Among 14 crystals of space group P-3m1, I look for one whose product of resistivity and mean free path is 8.844 ×10⁻¹⁶ Ω m² within 0.600 ×10⁻¹⁶ Ω m². Each candidate gets its own PBE calculation in VASP.

For each candidate, the volume per atom from earlier calculations is:

```json
[
  {"candidate": "FeCo3", "volume per atom (Å³)": 11.07},
  {"candidate": "CoAg", "volume per atom (Å³)": 14.48},
  {"candidate": "Zr2TaC3", "volume per atom (Å³)": 12.38},
  {"candidate": "In3Pt2", "volume per atom (Å³)": 20.79},
  {"candidate": "ZrTi2N3", "volume per atom (Å³)": 10.45},
  {"candidate": "TiAl2Ru3", "volume per atom (Å³)": 13.91},
  {"candidate": "Ti3CN2", "volume per atom (Å³)": 9.79},
  {"candidate": "Li2MgAg3", "volume per atom (Å³)": 16.96},
  {"candidate": "Zr3CN2", "volume per atom (Å³)": 12.47},
  {"candidate": "FeNi2Pt", "volume per atom (Å³)": 12.64},
  {"candidate": "Hf2TiC3", "volume per atom (Å³)": 11.78},
  {"candidate": "Hf3CN2", "volume per atom (Å³)": 11.98},
  {"candidate": "Zn2CdSb2", "volume per atom (Å³)": 24.90},
  {"candidate": "Al3Pd2", "volume per atom (Å³)": 16.26}
]
```

Among crystals of space group P-3m1, a larger volume per atom has mostly gone with a larger product of resistivity and mean free path in earlier results, and this guides my choice. First I calculate Al3Pd2 and get 14.163 ×10⁻¹⁶ Ω m². Too high, so I move to a smaller volume per atom and pick Zr3CN2 (12.47 Å³). The result is 8.924 ×10⁻¹⁶ Ω m². This is the crystal I was looking for, so the search ends here.